Searching crystals of three elements for a chosen minimum direct gap

The task is to find, among 12 crystals of three elements, a crystal whose minimum direct gap is 2.75 eV, to within 0.20 eV. Each candidate is calculated in turn with HSE06 in the unnamed plane-wave code. Before these calculations, the structures had been relaxed with another method, PBEsol. The mean atomic mass is already known for every candidate and is listed in the table below.

| candidate | structure | mean atomic mass (u) |
|---|---|---|
| Ta3VO10 | Pm | 54 |
| B3Sb2P | P3m1 | 51 |
| AlHO2 | Pa-3 | 15 |
| FeAsS | P2_1/c | 54 |
| Si3SnO8 | P3m1 | 28 |
| TiSiO4 | Cmmm | 23 |
| Ge4Te3Se | R3m | 94 |
| Zn2SeS | P3m1 | 60 |
| AlIn3N4 | R3m | 53 |
| Sc3GaN4 | C2/m | 33 |
| Si2GeN4 | P2_1/m | 26 |
| ScAlO3 | R3c | 24 |

Since earlier results for crystals of three elements show that a higher mean atomic mass mostly goes with a smaller minimum direct gap, we can use the mean atomic mass to guide the choice.

1. The search starts with Ge4Te3Se, which gives 0.33 eV.
2. As the value falls short of the target, a crystal with a lower mean atomic mass is chosen next. This is Zn2SeS, at 60 u, and the result is 2.73 eV.

With this result the search ends: this crystal is the one that was looked for.